Search among crystals of three elements for a specified density

The aim of this search is to identify, among 12 crystals of three elements, one whose density equals 6.372 g/cm³ to within 0.200 g/cm³. Each candidate was calculated individually with VASP at the r2SCAN+D3(BJ) level.

For all candidates, the mean atomic mass is available beforehand, as listed below.

```
candidate  structure  mean atomic mass (u)
VPtTe4          P2/m                   126
ZrTi3Se8       P-3m1                    72
Al2SeS           R3m                    41
MgZnSe2         P3m1                    62
Bi3SbS6           Cm                    94
Mg3I5Cl         P31m                    83
Al2BP3          P3m1                    26
MgGeP2          R-3m                    40
VW3S8           Pmm2                    72
Ga2GeTe4        R-3m                   103
Al4PN3         P-43m                    23
GeSeS           C2/m                    61
```

Among crystals of three elements, a higher mean atomic mass has in earlier results mostly gone with a higher density. The selection of candidates was guided accordingly.

For VPtTe4, taken first, the result is 8.117 g/cm³.

Being above the target, this result points to a lower mean atomic mass. Bi3SbS6, with 94 u, was therefore calculated next and gives 6.059 g/cm³.

From the last two results, a linear estimate gives a mean atomic mass of approximately 99 u. Among the candidates not yet calculated, Ga2GeTe4 (103 u) is nearest, and its value is 6.308 g/cm³.

The search thus ends with this crystal, whose value agrees with the target of 6.372 g/cm³ within the tolerance.